Among 9 crystals that contain aluminium, the aim is to find one with a minimum direct gap of 1.021 eV, within 0.090 eV. The minimum direct gap is calculated with LDA in VASP, one candidate at a time. All calculations start from structures that had been relaxed with PBE.

For each candidate the mean atomic mass is known in advance, as listed below.

```
candidate   structure  mean atomic mass (u)
Al2SiGeO7          Cm                    24
Al2InSb3         P3m1                    89
AlB2N3           Imm2                    15
Al3GaIn2P6       P3m1                    47
AlInSiGeO7         P1                    32
Al3GaS6            R3                    34
La2YAlO6       P4/mmm                    49
Al2SeS         Pmn2_1                    41
AlH3             Pnnm                     8
```

Earlier results for crystals that contain aluminium show that the mean atomic mass and the minimum direct gap mostly move in opposite directions. This trend guides the choice of candidates. The search starts with AlInSiGeO7, which gives 2.806 eV. Since the result is too high, a candidate with a higher mean atomic mass is chosen. Al2InSb3 has a mean atomic mass of 89 u and gives 0.337 eV. The result is below the target. Moving to a lower mean atomic mass leads to Al3GaIn2P6, whose mean atomic mass is 47 u. The calculation gives 0.969 eV. It meets the target of 1.021 eV within the tolerance. The search ends after three runs.